# How to find the pressure that gives PbTiO3 (cubic perovskite) a wanted lattice parameter a

We want to find the pressure at which PbTiO3 (cubic perovskite) has a lattice parameter a of 3.8649 Å, allowing 0.0040 Å either way. Each run is a calculation with r2SCAN in VASP. Runs are available at 0, 4, 8 and 12 GPa and at no other settings.

We start at 0 GPa and get 3.9397 Å. The result is too high, and pressure usually shortens the lattice parameters. Following that, we choose 8 GPa for the next run and obtain 3.8897 Å. A straight line through the last two runs reaches the target at about 12.0 GPa. The nearest available setting is 12 GPa, which gives 3.8677 Å. We are now close enough to the target of 3.8649 Å, and the search is complete after three runs.